Dependence of the formation energy of ScZrHg6 (P-6m2) on share of Hg replaced by Ag

The aim is the share of Hg replaced by Ag that brings the formation energy of ScZrHg6 (P-6m2) to -0.10 eV/atom within 0.01 eV/atom. The calculations use r2SCAN in the unnamed code. Calculations are available only at 0, 16.7, 50, 83.3 and 100 %.

Starting at 16.7 %, we obtain -0.19 eV/atom. This is below the target, and a single run does not show which way to move, so a second run is made at 50 %. It gives -0.17 eV/atom. The last step moved in the right direction but not far enough, so the next run is at 83.3 %, further on. It gives -0.10 eV/atom. The target of -0.10 eV/atom is thus met within the tolerance, and the search stops here.